The strain along the line at right angles to a shortest lattice vector under uniaxial stress is sought at which WTe2 (single layer) has a minimum direct gap of 1.189 eV, within 0.008 eV, using calculations with PBEsol in FLEUR. Runs could be performed at -1.6, -0.8, 0, +0.8 and +1.6 % and at no other settings.

Starting at -0.8 %, the result is 1.270 eV. Since the value is too high and one run leaves the direction open, the next run is at -1.6 %, giving 1.310 eV. A linear estimate from the last two runs puts the target near +0.82 %. The closest setting available is +0.8 %, which gives 1.187 eV. This falls within the tolerance, which concludes the search.